**Which of the crystals that contain lutetium meets a target minimum direct gap**

Here we search 8 crystals that contain lutetium for a minimum direct gap of 6.357 eV, to within 0.100 eV. Each candidate is calculated in turn with HSE03, using the unnamed plane-wave code. The structures used here had been relaxed beforehand with a different method, r2SCAN.

Each candidate's mean atomic mass is already available. Here they are.

| candidate | structure | mean atomic mass (u) |
|---|---|---|
| LuYSi2O7 | C2 | 39 |
| LaLuSc2O6 | I-42m | 50 |
| LaLuIn2O6 | I-42m | 64 |
| LuScSi2O7 | C2 | 35 |
| LaLuY2O6 | I-42m | 59 |
| LaLuGa2O6 | I-42m | 55 |
| LuInSi2O7 | C2 | 42 |
| Lu3YNi4Sb4 | P-43m | 111 |

The choice is guided by a trend seen earlier for crystals that contain lutetium: those with a higher mean atomic mass tend to have a smaller minimum direct gap.

First up is Lu3YNi4Sb4, which gives 0.264 eV. The result is below the target. Moving to a lower mean atomic mass, we try LuScSi2O7 (35 u), which gives 6.440 eV. This is the crystal we were looking for, found after two runs.